### Finding the biaxial strain in the (0001) plane at which CrWSe2S2 (P3m1) reaches a target volume per atom

The aim is to find the biaxial strain in the (0001) plane at which CrWSe2S2 (P3m1) has a volume per atom of 17.2 Å³, to within 0.1 Å³. The runs use PBE+D3(BJ) in GPAW 26.7.0. Calculations can be done at -3, -2, -1 and 0 % and at no other setting.

A first run at 0 % comes out at 17.7 Å³. We are too high at the moment. Since stretching a crystal usually gives it more volume, -2 % is the sensible next step. It comes out at 17.2 Å³. Close enough to the target of 17.2 Å³. The search ends after two runs.